## Choosing one of the crystals of space group P-3m1 that contain tungsten by its volume per atom

I tried to identify which of 16 crystals of space group P-3m1 that contain tungsten has a volume per atom matching 16.3 Å³ within 0.3 Å³. For this I ran PET-OMAD-S calculations in UPET, one candidate at a time. Before calculating anything, I listed the known mean atomic mass of every candidate.

```
candidate  mean atomic mass (u)
Na2W3O9                   52.96
W5Mo4                    144.78
Ti2W2SiC3                 65.94
W2MoO9                    50.64
Nb2WC3                    67.61
Al4W5                    114.13
HfW2Mo3N6                 76.51
HfW2N3                    98.03
Ti3WN4                    47.93
WMo5N6                    62.30
Ta4W5                    182.56
WMoN2                     76.95
HfWN2                     97.59
CrW2O9                    46.97
Nb4W5                    143.42
Nb2W                     123.22
```

Among crystals of space group P-3m1 that contain tungsten, a higher mean atomic mass mostly goes with a larger volume per atom, according to earlier results. This helped me decide which candidate to try.

I began the search with CrW2O9 and obtained 13.0 Å³. Because the result was too low, I looked for a higher mean atomic mass and chose HfWN2 at 97.59 u. I got 10.7 Å³. The result for HfWN2 moved away from the target, against the rule of thumb, so the mean atomic mass is clearly not all that matters. I continued the search anyway. Because the result was too low, I looked for a higher mean atomic mass and chose Ta4W5 at 182.56 u. I got 16.5 Å³. This crystal is the one I was looking for, so the search ended there.